This part looks for the biaxial strain in the (001) plane that gives Li2NbSe2 (P-4m2) a mean nearest-neighbour distance of 2.538 Å, within 0.001 Å. All runs use PBEsol in GPAW. We can only run the calculation at 0, +0.8, +1.6 and +2.4 %.

Our first run is at 0 % and gives 2.532 Å. The value so far is too low. Since stretching a crystal usually moves its atoms apart, the next setting to try is +0.8 %, which gave 2.538 Å. We have our answer: +0.8 %, with a result of 2.538 Å. That took two runs.